The question for CdSe (wurtzite) is which pressure puts its volume per atom at 26.674 Å³, allowing 0.070 Å³ either way. We find out with Stillinger-Weber calculations in LAMMPS 22 Jul 2025. The settings available for the runs were 0, 1, 2 and 3 GPa, and no others.

We start at 0 GPa, which gives 27.680 Å³. The value so far is too high. Since pressure lowers the volume per atom, the next setting should lie on the side that corrects this, so we try 1 GPa, which gives 27.181 Å³. A straight line through the last two runs reaches the target at about 2.0 GPa. The nearest available setting is 2 GPa, which gives 26.715 Å³. The result is within the tolerance, so the search is complete after three runs in total.